### Adjusting the biaxial strain in the (010) plane to reach a set volume per atom in CdSnO3 (C2/m)

At which biaxial strain in the (010) plane does the volume per atom of CdSnO3 (C2/m) come to 13.2 Å³, within 0.1 Å³? This was determined from LDA calculations performed in CP2K 2026.2. Runs are available at -1, 0, +1 and +2 % and at no other settings.

The search started at 0 %, where the value obtained was 13.4 Å³.

It is known that stretching a crystal usually gives it more volume. With the current value too high, the search moved to −1 %, where the result was 13.2 Å³. The result is within the tolerance, and no further runs were needed. In total the search took two runs.